We look for the biaxial strain in the (001) plane at which Na2Se (antifluorite) has a volume per atom of 26.49 Å³, within 0.05 Å³. The runs use PBEsol in VASP 6.6.1. The calculations are restricted to the settings 0, +1, +2 and +3 %.

The search begins at +1 %, where the value is 26.11 Å³. The value so far is too low. Since stretching a crystal usually gives it more volume, the next run uses +2 %. It gives 26.46 Å³. The deviation from the target 26.49 Å³ is within the tolerance. The search ends here.